We search 11 crystals that contain oxygen for a minimum direct gap of 3.579 eV, within 0.200 eV, calculating one candidate at a time with PBE+D3(BJ) in CP2K. The geometries were taken from an earlier relaxation with PBEsol, a method different from the one used here.

The mean atomic mass is already known for every candidate and is listed below:

| candidate | structure | mean atomic mass (u) |
|---|---|---|
| CaLiGeHO4 | P2_1 | 23.08 |
| Li2HIO | Pnma | 31.56 |
| MgAl2O4 | spinel | 20.32 |
| MgZn5O6 | C2 | 37.27 |
| GaCuO2 | P6_3/mmc | 41.32 |
| NaP2HO6 | R32 | 18.19 |
| Cs2CdSe2O6 | R-3m | 57.47 |
| MgSiO3 | Pnma | 20.08 |
| Sb2O3 | Pccn | 58.30 |
| ZnSnO3 | R-3 | 46.42 |
| Cs6CuAuO2 | P-6m2 | 109.00 |

To decide which candidate to try, we rely on earlier results for crystals that contain oxygen, in which those with a higher mean atomic mass mostly have a smaller minimum direct gap.

Beginning with MgSiO3, we find a minimum direct gap of 5.781 eV. The value is too high. A higher mean atomic mass should help, so we take Cs2CdSe2O6, whose mean atomic mass is 57.47 u, and obtain 3.910 eV. Drawing a straight line through the last two results, we expect the target near a mean atomic mass of 64.08 u. The closest remaining candidate is Sb2O3 (58.30 u), which yields 1.970 eV. After three runs, the search stops without finding the crystal it was meant to find. The rule behind the search and the values obtained so far place the wanted mean atomic mass between 57.47 u and 58.30 u, but no remaining candidate has a mean atomic mass in that range. Of the crystals computed, Cs2CdSe2O6 came closest, with 3.910 eV.